### Target band gap: a search across crystals that contain fluorine

I looked for a crystal among 15 crystals that contain fluorine with a band gap of 12.9 eV, within 0.4 eV, calculating the band gap for one candidate at a time with GLLB-SC in GPAW 26.7.0. The structures used here are those obtained from an earlier relaxation with PBE. For all candidates, the mean atomic mass is known beforehand. The values are listed below.

| candidate | structure | mean atomic mass (u) |
|---|---|---|
| TiPb3F10 | Pmmm | 61 |
| CdF2 | rutile | 50 |
| PBrF4 | P4/nmm | 31 |
| NaLiP2F12 | R-3m | 20 |
| Ba2NF | P-3m1 | 77 |
| CdPbF4 | P4/mmm | 66 |
| SrF2 | fluorite | 42 |
| CsPbF3 | cubic perovskite | 79 |
| CsAsF6 | R-3 | 40 |
| Zn3CdF8 | Pm-3m | 38 |
| LiAsF6 | R-3 | 24 |
| Be2TlBO3F2 | R32 | 35 |
| ScF3 | Fm-3m | 25 |
| MgF2 | Pa-3 | 21 |
| MgF2 | fluorite | 21 |

I picked the next candidate using a trend seen in earlier results for crystals that contain fluorine, where those with a higher mean atomic mass mostly have a smaller band gap.

The first candidate is CdF2, whose band gap comes out as 5.9 eV. Because this is too low, I picked NaLiP2F12 next, with a lower mean atomic mass (20 u). The calculation yields 12.6 eV. That is within the tolerance of the target, and I stopped the search at this crystal.